**Determination of the share of Sr replaced by Ca at which Sr2ZnWO6 (P2_1/c) attains a given lattice parameter a**

At what share of Sr replaced by Ca does the lattice parameter a of Sr2ZnWO6 (P2_1/c) come to 5.391 Å? A result within 0.010 Å is accepted, and each run is made with PET-OMAD-S in UPET 0.3.1. It is assumed that runs are possible at 0, 25, 50, 75 and 100 % and at no other settings.

A first run is made at 75 %, and a value of 5.444 Å is obtained.

A value above the target is obtained, and a second point is needed to see the trend. At 50 %, the result is 5.500 Å.

If the last two points are joined by a straight line, the target is met at roughly 99 %. At 100 %, the nearest setting that can be used, the result is 5.388 Å.

This value is accepted, as it lies within the tolerance of the target.